Which of the crystals of space group P-3m1 has the wanted band gap

A band gap of 1.3 eV, within 0.1 eV, is wanted from one of 8 crystals of space group P-3m1. Calculations with r2SCAN in VASP test the candidates one after another. The structures were relaxed beforehand with LDA.

The candidates and their known mean atomic mass are as follows.

| candidate | mean atomic mass (u) |
|---|---|
| ZnPtSi2 | 79.16 |
| LaSc2BiO6 | 53.38 |
| ZnPtSn2 | 124.47 |
| Zr2HfN3 | 67.16 |
| K3TaSb2O9 | 45.72 |
| Sr3HfTi2O9 | 45.41 |
| LiCrS2 | 30.76 |
| ZnPtGe2 | 101.43 |

A guide for crystals of space group P-3m1: when the mean atomic mass is higher, the band gap is mostly smaller. Earlier results show this. ZnPtGe2 is tried first. Its band gap is 0.0 eV. Since the value is too low, the next candidate has a lower mean atomic mass. That is Zr2HfN3, with 67.16 u. Its result is 0.0 eV. The result falls short of the target, so a lower mean atomic mass is needed. LiCrS2 has 30.76 u and gives 1.3 eV. This crystal fits. No further candidate is needed.